My aim was to find the biaxial strain in the (0001) plane for which the mean nearest-neighbour distance of TiFe2 (P6_3/mmc) comes to 2.3873 Å with an accuracy of 0.0020 Å. I did this with LDA in the unnamed code. I could only run the calculations at -2.4, -1.6, -0.8 and 0 %.

I started at 0 % and got 2.3988 Å. Because stretching a crystal usually moves its atoms apart, and my value was too high, I tried −1.6 % next and obtained 2.3752 Å. I drew a straight line through my last two results, which crosses the target near −0.78 %. The nearest setting available was −0.8 %, giving 2.3879 Å. Since this lies within the tolerance, I took it as the final result and stopped.